Calculations with PBEsol in GPAW 26.7.0, one candidate at a time, look for a density of 4.14 g/cm³ within 0.20 g/cm³ among 12 crystals of space group Pmm2. Known mean atomic mass of each candidate:

| candidate | mean atomic mass (u) |
|---|---|
| Al3Ga3As2P4 | 46.99 |
| Hf2TaNbN4 | 85.86 |
| Zn3BiP | 87.22 |
| ZrTiTa2Si4 | 76.67 |
| TaNbO5 | 50.55 |
| ZrSiGe2 | 66.14 |
| Ga2In2Te3Se | 103.86 |
| ZrTiGe2O8 | 34.36 |
| Mg2ZrGeO6 | 30.85 |
| Co2Ni2As3P | 61.37 |
| GaIn3Sb4 | 112.65 |
| Ga2BiSb | 117.55 |

Among crystals of space group Pmm2, those with a higher mean atomic mass have mostly had a higher density in earlier results, which guides the search. For Zn3BiP, the first candidate, density is 6.75 g/cm³. The value is above the target, so the next candidate has a lower mean atomic mass. This is TaNbO5 (50.55 u), which gives 6.07 g/cm³. Above the target, so a lower mean atomic mass is tried next. Mg2ZrGeO6, at 30.85 u, gives 4.05 g/cm³. Match found after three runs: this crystal meets 4.14 g/cm³ within tolerance.